Runs with PBEsol in the unnamed plane-wave code determine at which thickness of a film with (100) faces the mean nearest-neighbour distance of TaMo2 (Fmmm) equals 2.5831 Å, within 0.0060 Å. We can run calculations only at 4.8, 6.3, 7.9 and 9.5 Å.

The first run, at 4.8 Å, gives 2.5153 Å. The first run uses a setting at the end of the available range and gives a value that is too low. Only settings on one side remain, so the next run uses 6.3 Å, which gives 2.5829 Å. This lies within the tolerance of the target, so the search ends here.